The aim is to find, among 14 crystals of space group P3m1 that contain nitrogen, one with an elastic constant C11 of 92 GPa, within 20 GPa. Candidates are calculated one by one with PBEsol in the unnamed plane-wave code.

For each candidate, the formation energy from earlier calculations is as follows:

| candidate | formation energy (eV/atom) |
|---|---|
| Al5GaP3N3 | -0.6762 |
| Ta2V2CN | -0.7635 |
| Ga2AsN | -0.1119 |
| Zr2HfCN2 | -1.6334 |
| ZrHf2VN4 | -1.5871 |
| TiMoN | -0.9804 |
| V2WCN2 | -0.8917 |
| Al2Ga3BN6 | -0.8632 |
| InSbAsN | 0.3268 |
| MgGeSbN | -0.1556 |
| HfWCN | -0.7011 |
| MgGePN | -0.4208 |
| ZrHfTiN3 | -1.8836 |
| Nb2W2CN3 | -0.7615 |

For crystals of space group P3m1 that contain nitrogen, earlier results show formation energy and elastic constant C11 mostly moving in opposite directions. A higher formation energy therefore points to a lower elastic constant C11. For MgGePN, the first candidate, the elastic constant C11 comes out as 174 GPa. Too high, so the search moves to a higher formation energy and takes MgGeSbN (-0.1556 eV/atom), which yields 110 GPa. That matches the target of 92 GPa, so this is the crystal sought. The search ends after two runs.